At which biaxial strain in its plane does the mean nearest-neighbour distance of GePbTeC (single layer) come to 2.2554 Å, within 0.0020 Å? We answer this with rSCAN calculations in GPAW. Runs are available at -2, -1, 0, +1 and +2 % and at no other setting.

The search begins at 0 %, which gives 2.2653 Å.

The value so far is too high. Since stretching a crystal usually moves its atoms apart, the search moves to -1 %, which gives 2.2564 Å.

The value is close enough to the target, so the search concludes after two runs.